Search among crystals that contain indium for a specified longitudinal speed of sound

Among 13 crystals that contain indium, a crystal with a longitudinal speed of sound of 5.6 km/s (tolerance 0.1 km/s) is sought. Candidates are calculated one after the other with MACE-MPA-0 using MACE. The mean atomic mass of each candidate is already known and is listed below.

```json
[
  {"candidate": "InCuSn2", "structure": "P-6m2", "mean atomic mass (u)": 104},
  {"candidate": "AlGaInP3", "structure": "P3m1", "mean atomic mass (u)": 51},
  {"candidate": "YInN2", "structure": "R-3m", "mean atomic mass (u)": 58},
  {"candidate": "ScInCu2O4", "structure": "C2/m", "mean atomic mass (u)": 44},
  {"candidate": "Y2Ga5In", "structure": "I4/mmm", "mean atomic mass (u)": 80},
  {"candidate": "Nb3In", "structure": "Pm-3n", "mean atomic mass (u)": 98},
  {"candidate": "GaIn4Sb4N", "structure": "Cm", "mean atomic mass (u)": 103},
  {"candidate": "In4SbP3", "structure": "P-43m", "mean atomic mass (u)": 84},
  {"candidate": "Ga2In2GeO8", "structure": "C2/m", "mean atomic mass (u)": 44},
  {"candidate": "AlGa2InSb4", "structure": "R3m", "mean atomic mass (u)": 96},
  {"candidate": "In2Ni3Bi2", "structure": "C2/m", "mean atomic mass (u)": 118},
  {"candidate": "Al2In3As3P2", "structure": "R3m", "mean atomic mass (u)": 69},
  {"candidate": "In2CuGeO6", "structure": "P-6m2", "mean atomic mass (u)": 46}
]
```

In earlier results for crystals that contain indium, the mean atomic mass and the longitudinal speed of sound mostly change in opposite directions: a higher mean atomic mass is accompanied by a lower longitudinal speed of sound. The choice of candidates follows this trend. The search is begun with Y2Ga5In, for which 4.2 km/s is obtained. The value falls short of the target. Next, In2CuGeO6 is chosen for its lower mean atomic mass (46 u), and 5.6 km/s is obtained. The crystal looked for is thus identified, its result matching the target of 5.6 km/s.